## Finding the biaxial strain in the (001) plane that gives SrCaTi2O6 (I-42m) its wanted maximum zone-centre phonon frequency without LO shift

Which biaxial strain in the (001) plane gives SrCaTi2O6 (I-42m) a maximum zone-centre phonon frequency without LO shift of 864.9 cm⁻¹, within 2.0 cm⁻¹, is the question here, and calculations with r2SCAN+D3(BJ)-ATM in the unnamed code settle it. Runs are available at -3.6, -2.4, -1.2 and 0 % and at no other settings.

The first run, at 0 %, gives 837.8 cm⁻¹. The initial run, at the extreme setting, undershoots. Since nothing lies further out, the search continues inward with -2.4 %, which returns 864.2 cm⁻¹. With this result inside the tolerance, the search concludes.